Screening of elemental crystals for a chosen value of the elastic constant C44

This search targets an elastic constant C44 of 72.32 GPa (within 5.00 GPa) among 13 elemental crystals. I calculate candidates one by one with optB86b-vdW in VASP.

I start from the volume per atom values of the candidates, known from earlier calculations and collected in the following table.

```
candidate,volume per atom (Å³)
Ge (I4/mmm),25.4
Au (bcc),17.5
Sn (diamond),35.9
Si (diamond),20.3
W (bcc),15.8
In (bcc),26.8
Cu (fcc),11.7
Ti (bcc),16.7
Ta (bcc),17.9
Ni (fcc),10.6
Os (hcp),14.2
Ge (P6_3/mmc),23.9
Mn (bcc),10.6
```

For elemental crystals, earlier results indicate that the elastic constant C44 is mostly lower where the volume per atom is larger. This guides my choice.

1. A first calculation for W yields 141.92 GPa.
2. Since the value is too high, the next candidate should have a larger volume per atom. I take Ge (P6_3/mmc) (23.9 Å³), which yields 32.97 GPa.
3. A straight line through the last two results puts the target at a volume per atom of about 21.0 Å³. Of the remaining candidates, Si (20.3 Å³) comes closest and gives 74.45 GPa.

This crystal is the one sought, as its value is close enough to 72.32 GPa to meet the tolerance.